The goal is to find the biaxial strain in the (010) plane that brings the strain normal to the plane of YSc3AlN5 (Cm) to -0.655 %, with a tolerance of 0.060 %. Each run is a PBEsol calculation in GPAW. You can only run the calculation at the following settings: -1, -0.5, +0.5 and +1 %.

At -0.5 %, the first calculation gives 0.321 %. We move to +0.5 %, since the value so far is too high and a crystal that is stretched in a plane usually gets thinner across it. This run gives -0.319 %. A straight line through the last two runs reaches the target at about +1.02 %. The nearest available setting is +1 %, which gives -0.640 %. We are within the tolerance now, so the search stops here after three runs.